The task is to find which of 13 films that contain oxygen reaches a minimum direct gap of 1.80 eV ±0.10 eV. Candidates are run one by one with r2SCAN in the unnamed code. Earlier calculations give the mean nearest-neighbour distance of each candidate:

| candidate | crystal structure | film | mean nearest-neighbour distance (Å) |
|---|---|---|---|
| CaSO4(100) | Cmcm | 10.5 Å | 1.6234 |
| BiVO4(101) | I4_1/a | 9.3 Å | 1.7871 |
| ThTi2O6(010) | C2/m | 3.8 Å | 1.8579 |
| KLaTiO4(100) | P4/nmm | 7.6 Å | 2.0936 |
| Bi2SeO6(110) | Ccce | 10.7 Å | 1.8869 |
| HfO2(001) | Pbca | 5.1 Å | 2.0048 |
| Li2GeO3(100) | Cmc2_1 | 14.5 Å | 1.7929 |
| Zr5Ti5S2O18(100) | – | 10 Å, S at the surface | 1.9592 |
| SrCaTi2O6(100) | I-42m | 8.2 Å | 1.9841 |
| AlGaO3(100) | C2/m | 17.9 Å | 1.8017 |
| ThSeO(100) | P4/nmm | 10.0 Å | 2.5632 |
| ZnO(100) | P4_2/mnm | 5.5 Å | 1.8609 |
| Bi2SO2(001) | Pnnm | 5.7 Å | 2.2500 |

Among films that contain oxygen, those with a larger mean nearest-neighbour distance have mostly had a smaller minimum direct gap in earlier results. That guides which candidate to try.

Starting with Li2GeO3(100): 4.53 eV. Since the value is too high, the next candidate is KLaTiO4(100), whose mean nearest-neighbour distance is larger (2.0936 Å). Result: 3.42 eV. Joining the last two results by a straight line, the target falls at a mean nearest-neighbour distance of about 2.5325 Å. Next is ThSeO(100), at 2.5632 Å: 1.83 eV. 1.83 eV for ThSeO(100) is close enough to 1.80 eV. That took three runs.